### Bulk modulus across crystals of space group Pmmm: locating a target value

The search covers 11 crystals of space group Pmmm, looking for a bulk modulus of 61.7 GPa with a tolerance of 9.0 GPa. Each candidate is calculated separately with MACE-MPA-0 in MACE.

The table below lists the volume per atom of every candidate, taken from earlier calculations.

| candidate | volume per atom (Å³) |
|---|---|
| TaAlB4 | 8.860 |
| Cd4Se3S | 22.982 |
| NbAlB4 | 8.912 |
| BaSrZrRuO6 | 14.095 |
| AuPd3Pt | 15.971 |
| NiPd3Si8 | 15.690 |
| VAlB4 | 8.093 |
| Hf4AlGa3 | 18.399 |
| Mg2Pb2Te3Se | 30.122 |
| Mn2Fe3Co3 | 11.578 |
| MnFe2Ni7Pt2 | 12.206 |

Among crystals of space group Pmmm, a larger volume per atom mostly goes with a lower bulk modulus, according to earlier results. The search uses this trend to pick the next candidate.

BaSrZrRuO6 comes first and gives 157.8 GPa.

The value is too high, which points to a larger volume per atom. The next candidate, Cd4Se3S at 22.982 Å³, gives 60.1 GPa.

This crystal is the one sought, which ends the search after two runs.